# Searching crystals that contain germanium for a target elastic constant C33

Target: an elastic constant C33 of 173.11 GPa, within 5.00 GPa, from a pool of 8 crystals that contain germanium. Each run covers one candidate, using PET-OMat-S in UPET. Below, each candidate is listed with its volume per atom from earlier calculations.

| candidate | volume per atom (Å³) |
|---|---|
| Si3Ge3SnC (R3m) | 20.1 |
| NbSi3Ge3C (R3m) | 18.7 |
| CdGeN2 (P3m1) | 14.0 |
| Fe6RuGe (P4/mmm) | 12.0 |
| Cu2GeAsP (P4mm) | 18.0 |
| TlGeI3 (R3m) | 46.4 |
| Ge3Pb (P-6m2) | 28.5 |
| Pt6Si2Ge (P-62m) | 15.3 |

Earlier results for crystals that contain germanium show that those with a larger volume per atom mostly have a lower elastic constant C33. This guides the choice of candidates.

Starting from NbSi3Ge3C, the calculated elastic constant C33 is 165.51 GPa. With the result too low, we turn to Cu2GeAsP, which has a smaller volume per atom (18.0 Å³). Result: 73.89 GPa. This run on Cu2GeAsP went the wrong way, showing that volume per atom is not the only factor. We continue the search. With the result too low, we turn to Fe6RuGe, which has a smaller volume per atom (12.0 Å³). Result: 172.82 GPa. The search is therefore over: this crystal meets 173.11 GPa.